**Selection of a crystal by shear modulus from crystals that contain arsenic**

Among 14 crystals that contain arsenic, the search looks for a shear modulus of 39.12 GPa, allowing 1.00 GPa. Each candidate is calculated separately with PET-OMat-S in UPET.

From earlier calculations, the volume per atom is known for each candidate. The values are:

| candidate | volume per atom (Å³) |
|---|---|
| Ni2SbAs (Cm) | 15.99 |
| Al3Ga4BAs4N4 (P3m1) | 16.08 |
| Al2GaAs3 (Imm2) | 23.63 |
| Al5As3P2 (I-4m2) | 22.43 |
| Al6GaSb2As5 (R3m) | 25.42 |
| K2NaAlAsP (Ima2) | 26.96 |
| AlGa2InSb3As (Cm) | 29.87 |
| AlGaAsN (I2_12_12_1) | 16.30 |
| Al3BAs2P2 (Fmm2) | 19.50 |
| Al3Ga4InAs8 (Pm) | 24.39 |
| Al5Sb2As2P (R3m) | 25.51 |
| Ga3In3As4P2 (Cm) | 25.67 |
| Ga2In2Sb3As (Pmm2) | 31.50 |
| In6SbAs4P (P3m1) | 30.21 |

The search is guided by earlier results for crystals that contain arsenic, in which a larger volume per atom mostly came with a lower shear modulus.

For K2NaAlAsP, the first candidate, the shear modulus is 15.13 GPa.

Too low. A crystal with a smaller volume per atom is chosen, AlGaAsN (16.30 Å³), and gives 62.25 GPa.

A straight line through the two latest results gives a volume per atom of about 21.53 Å³. Al5As3P2 comes nearest with 22.43 Å³, and its result is 41.94 GPa.

The last two results define a straight line that reaches the target at a volume per atom of about 23.28 Å³. The next candidate, Al2GaAs3 (23.63 Å³), gives 39.75 GPa.

The search ends with this crystal.